**Tuning the in-plane stress of AlB2PN2 (Cm) by biaxial strain in the (001) plane**

At which biaxial strain in the (001) plane does AlB2PN2 (Cm) have an in-plane stress of 0.85 GPa, within 0.20 GPa? We answer this question with PET-OMat-S+D3(BJ) calculations in UPET. Our runs are limited to the settings -1, -0.5, +0.5 and +1 %.

The search starts at +1 %, where the result is 1.80 GPa. The current value is too high, and more stretching needs more tensile stress. The next setting is therefore -0.5 %. It returns -1.20 GPa. A straight line through the last two runs reaches the target at about +0.52 %. The nearest available setting is +0.5 %, which gives 0.87 GPa. The result falls within the tolerance, so no further run is needed.

The following table summarises each run of this search in the order it takes place.

```
strain (%)  in-plane stress (GPa)
1                            1.80
-0.5                        -1.20
0.5                          0.87
```